## Finding the pressure that gives AlBN2 (P-6m2) a chosen mean nearest-neighbour distance

At what pressure does the mean nearest-neighbour distance of AlBN2 (P-6m2) reach 1.653 Å, within 0.001 Å? We answer this with calculations using PBE+D3 in Quantum ESPRESSO. Only the following settings are available for runs: 0, 1.5, 3 and 4.5 GPa.

We begin at 0 GPa and obtain 1.659 Å. Our current result is too high. We know that pressure usually brings the atoms closer together, and this tells us to move to 1.5 GPa. There the value is 1.656 Å. Drawing a straight line through the last two results, we expect the target near 3.0 GPa. We run at 3 GPa, the closest setting available, and obtain 1.653 Å. The value falls within the tolerance, so no further runs are needed. In all, the search took three runs.